Calculations with AM05 in Elk 10.4.9 were used to find the shear strain between [110] and [001] giving BeSe (zinc blende) a minimum direct gap of 4.273 eV, within 0.020 eV. The structures used here came from an earlier relaxation with PBEsol. The set of settings was fixed in advance at 0, +1.5, +3 and +4.5 %, so runs could be made at these values only.

A first run at 0 % gave 4.352 eV. With the first run already at the end of the available settings and its result too high, only one side was left to search. The run at +3 % followed and gave 4.139 eV. A linear estimate from the last two runs put the target at about +1.1 %. The run was made at +1.5 %, the nearest available, and gave 4.268 eV. This was within the tolerance, and the search ended after three runs.